### Target minimum direct gap across crystals of space group R3m that contain germanium

The aim is to find, among 11 crystals of space group R3m that contain germanium, one with a minimum direct gap of 0.565 eV, within 0.100 eV. Candidates are calculated one by one with PBE in CP2K 2026.2.

Earlier calculations provide these formation energies for the candidates:

| candidate | formation energy (eV/atom) |
|---|---|
| Si2GeSnO8 | -1.890 |
| Ge2SiN4 | -0.212 |
| Si5Ge2 | 0.018 |
| TiGe2SnO6 | -1.676 |
| Si7Ge2Sn | 0.082 |
| Si7Ge3 | 0.024 |
| ZrHfGeSnO6 | -2.482 |
| Si4Ge3Sn | 0.100 |
| ZrHf2GeO8 | -2.811 |
| ZrSi2GeO8 | -2.458 |
| Si7Ge | 0.014 |

Earlier results for crystals of space group R3m that contain germanium show that a higher formation energy mostly goes with a smaller minimum direct gap. This guides the choice.

The search starts with ZrHfGeSnO6, which gives 3.136 eV.

Above the target. Next is Si4Ge3Sn, whose formation energy is higher at 0.100 eV/atom, giving 0.174 eV.

Linear estimate: a formation energy of about -0.241 eV/atom. Nearest remaining candidate: Ge2SiN4, at -0.212 eV/atom, giving 1.810 eV.

A linear estimate gives a formation energy of about 0.025 eV/atom for the target. Among those left, Si7Ge3 with 0.024 eV/atom is closest, and its value is 0.829 eV.

Drawing a straight line through the two latest points gives a formation energy near 0.088 eV/atom, so Si7Ge2Sn (0.082 eV/atom) is next. It gives 0.341 eV.

The search ends without a match. The results so far and the rule that guided the search indicate that the wanted crystal should have a formation energy between 0.024 eV/atom and 0.082 eV/atom, but no untried candidate falls in that range. The closest result was that of Si7Ge2Sn, at 0.341 eV.